We look for the shear strain between [1-100] and [11-20] at which Al5InN6 (P3m1) has a band gap of 1.325 eV, within 0.008 eV. The runs use PBEsol in GPAW. We can only run the calculations at 0, +1.8, +3.6 and +5.4 %.

At +1.8 %, the first run gives 1.383 eV. The value is too high, but the direction is not yet known. A second run at +5.4 % gives 1.275 eV. The linear estimate is about +3.7 %. We use +3.6 %, the nearest setting, and obtain 1.329 eV. That matches 1.325 eV within the tolerance, and the search is done.